The minimum direct gap is calculated with r2SCAN in VASP for one candidate at a time, until one of 10 crystals of space group C2 that contain arsenic gives 0.438 eV within 0.100 eV.

The mean nearest-neighbour distance of each candidate is known from earlier calculations and is listed below.

```
candidate,mean nearest-neighbour distance (Å)
In5As2P3,2.575
Pb3As2O8,1.867
B5As2P3,1.981
Ga5As2P3,2.379
AlIn3Sb2As2,2.596
In7As2P5,2.569
Al5As2P3,2.388
Al2B3As5,2.168
Ga3AsP2O12,1.625
Zn2Ge2AsP3,2.352
```

Among crystals of space group C2 that contain arsenic, a larger mean nearest-neighbour distance has mostly been found together with a smaller minimum direct gap in earlier calculations, and the search is guided accordingly.

The search starts with B5As2P3, for which 2.388 eV is obtained.

Since the value is too high, Al5As2P3 is calculated next for its larger mean nearest-neighbour distance of 2.388 Å. The result is 2.231 eV.

Too high. A larger mean nearest-neighbour distance is chosen next, that of AlIn3Sb2As2 (2.596 Å), which yields 0.490 eV.

This matches 0.438 eV within the tolerance, so the search is concluded with this crystal.